Tuning the density of CdZnS2 (P-4m2) by biaxial strain in the (110) plane

Target: density of CdZnS2 (P-4m2) equal to 4.487 g/cm³ ± 0.005 g/cm³, varying the biaxial strain in the (110) plane. Method: Stillinger-Weber, run in LAMMPS 22 Jul 2025. Runs can be performed at -1, -0.5, 0, +0.5 and +1 %, and at no other setting.

At 0 % the calculation yields 4.533 g/cm³. It is known that stretching a crystal usually lowers its density. With the present value too high, the next run uses +0.5 % and gives 4.509 g/cm³.

The linear estimate based on the last two runs is +0.96 %. At +1 %, the nearest setting available, the result is 4.486 g/cm³. With this result the target of 4.487 g/cm³ is reached within the tolerance, and the search stops.